This search asks which of 12 crystals of space group I-42m has a band gap of 0.82 eV, within 0.20 eV. We calculate the band gap with PBEsol in GPAW 26.7.0, one candidate at a time. All structures use geometries that r2SCAN relaxed beforehand. The mean atomic mass is available in advance for every candidate and appears in the table below.

<table>
<tr><th>candidate</th><th>mean atomic mass (u)</th></tr>
<tr><td>Cu3BiS4</td><td>65.98</td></tr>
<tr><td>ZrHf2GeO8</td><td>54.07</td></tr>
<tr><td>ZrZnCu2Se4</td><td>74.95</td></tr>
<tr><td>In2CdSnP4</td><td>73.08</td></tr>
<tr><td>CdCu2SiTe4</td><td>97.25</td></tr>
<tr><td>NaLaHf2O6</td><td>61.49</td></tr>
<tr><td>BeAl2SiAs4</td><td>48.84</td></tr>
<tr><td>Zn2GaAgSe4</td><td>78.03</td></tr>
<tr><td>ZnCu2GeTe4</td><td>96.94</td></tr>
<tr><td>Na3AsS4</td><td>34.02</td></tr>
<tr><td>Cu3BiTe4</td><td>113.75</td></tr>
<tr><td>MgBe3O4</td><td>14.42</td></tr>
</table>

For crystals of space group I-42m, earlier results link a higher mean atomic mass to a smaller band gap in most cases, and the choice of the next candidate follows this trend.

Na3AsS4 comes first and gives a band gap of 2.16 eV. To bring the value down, the next candidate is ZrHf2GeO8, with a higher mean atomic mass of 54.07 u. It gives 4.11 eV. The result for ZrHf2GeO8 moves away from the target, against the rule of thumb, so the mean atomic mass is not all that counts. To bring the value down, the next candidate is CdCu2SiTe4, with a higher mean atomic mass of 97.25 u. It gives 0.34 eV. The last two results, joined by a straight line, point to a mean atomic mass of about 91.75 u. Of the candidates left, ZnCu2GeTe4 lies closest with 96.94 u. It gives 0.00 eV. Against the rule of thumb, ZnCu2GeTe4 lands further from the target. The mean atomic mass alone does not decide the outcome. Since the value is too low, we move to a lower mean atomic mass and calculate Zn2GaAgSe4 (78.03 u), which yields 0.66 eV. That matches the target of 0.82 eV within the tolerance, and the search ends after five runs.